### Finding the biaxial strain in the (11-20) plane that gives CdS (wurtzite) a chosen density

The aim here is to find the biaxial strain in the (11-20) plane at which the density of CdS (wurtzite) reaches 4.65 g/cm³, to within 0.02 g/cm³. This was done with calculations using Stillinger-Weber in LAMMPS 22 Jul 2025. The calculations were limited to the settings -2.4, -1.2, 0, +1.2 and +2.4 %. Any answer therefore refers to one of these values rather than to a point in between.

The first run, at 0 %, gives 4.83 g/cm³.

It is known that stretching a crystal usually lowers its density. As the result up to this point was too high, this pointed towards +2.4 %, which gave 4.66 g/cm³. The result is within the tolerance of the target, so the search finished after two runs.